This search asks which of 13 crystals with the cubic perovskite structure that contain oxygen reaches a mean nearest-neighbour distance of 2.3552 Å, with a tolerance of 0.0080 Å. The calculations use SevenNet-0 in SevenNet and treat the candidates one by one. To guide the search, we use the mean atomic mass, which is already known for every candidate and is listed in the following table.

```json
[
  {"candidate": "SrNbO3", "mean atomic mass (u)": 46},
  {"candidate": "SrHfO3", "mean atomic mass (u)": 63},
  {"candidate": "GeSnO3", "mean atomic mass (u)": 48},
  {"candidate": "BaPbO3", "mean atomic mass (u)": 79},
  {"candidate": "AlInO3", "mean atomic mass (u)": 38},
  {"candidate": "LaMnO3", "mean atomic mass (u)": 48},
  {"candidate": "InFeO3", "mean atomic mass (u)": 44},
  {"candidate": "CaNbO3", "mean atomic mass (u)": 36},
  {"candidate": "ZrSnO3", "mean atomic mass (u)": 52},
  {"candidate": "BaNbO3", "mean atomic mass (u)": 56},
  {"candidate": "HfGeO3", "mean atomic mass (u)": 60},
  {"candidate": "BaGeO3", "mean atomic mass (u)": 52},
  {"candidate": "LaAlO3", "mean atomic mass (u)": 43}
]
```

For crystals with the cubic perovskite structure that contain oxygen, earlier results suggest that a higher mean atomic mass usually goes together with a larger mean nearest-neighbour distance. This gives us a useful hint about which candidate to try next.

To get started, we calculate HfGeO3 and obtain 2.2134 Å. The result is too low. Following our rule, we turn to BaPbO3, which has a higher mean atomic mass of 79 u, and obtain 2.3599 Å. So this is the crystal we were looking for, with a result close enough to 2.3552 Å. The search took two runs.